# Tuning the band gap of SiO2 (rutile) through the biaxial strain in the (001) plane

The question here is at which biaxial strain in the (001) plane the band gap of SiO2 (rutile) reaches 7.24 eV, within 0.05 eV, and we answer it with HSE06@PBE calculations in GPAW 26.7.0. All crystal structures had been relaxed with PBEsol before these calculations were run. Now, runs can be done at -3, -1.5, 0, +1.5 and +3 %, but not at any other setting.

The first run is at 0 %, and it comes out at 7.51 eV. That's above the target. Since one run can't tell us the direction, we add a run at -1.5 %, which gives 7.80 eV. A straight line through the last two runs reaches the target at about +1.4 %. The nearest setting we can use is +1.5 %, and it gives 7.26 eV. So we have hit the target of 7.24 eV within the tolerance, and it took three runs in total.